Tuning the mean nearest-neighbour distance of Al2AsP (R3m) through the biaxial strain in the (0001) plane

We want the mean nearest-neighbour distance of Al2AsP (R3m) to equal 2.3822 Å, within 0.0008 Å. The setting we vary is the biaxial strain in the (0001) plane. Each run is an r2SCAN+D3(BJ) calculation in GPAW 26.7.0. Only the following settings can be chosen for a run: -1, -0.5, 0, +0.5 and +1 %.

We begin at 0 %. The first run gives 2.3863 Å.
The current value is too high. Here the physics helps, since stretching a crystal usually moves its atoms apart. The next setting is therefore −1 %. It gives 2.3779 Å.
The last two runs define a straight line. That line hits the target near −0.49 %. We run at −0.5 %, the nearest setting, and obtain 2.3821 Å.
−0.5 % is the answer. It gives 2.3821 Å, which meets the target of 2.3822 Å. This took three runs.

Every run we made so far appears in the table below. The runs are listed from first to last.

| strain (%) | mean nearest-neighbour distance (Å) |
|---|---|
| 0 | 2.3863 |
| −1 | 2.3779 |
| −0.5 | 2.3821 |